### Finding the biaxial strain in the (0001) plane that sets the mean nearest-neighbour distance of GaIn3Se3S (P3m1)

Worked exercise: using r2SCAN+rVV10 in the unnamed code, determine the biaxial strain in the (0001) plane for which the mean nearest-neighbour distance of GaIn3Se3S (P3m1) equals 2.593 Å to within 0.002 Å. It should be borne in mind that the computations are limited to -1.2, 0, +1.2 and +2.4 %.

We begin at 0 % and obtain 2.570 Å.

Our value is too low at this stage. Since stretching a crystal usually moves its atoms apart, the next setting to try is +2.4 %, and it gives 2.593 Å.

The value is now close enough to 2.593 Å, and no further runs are needed.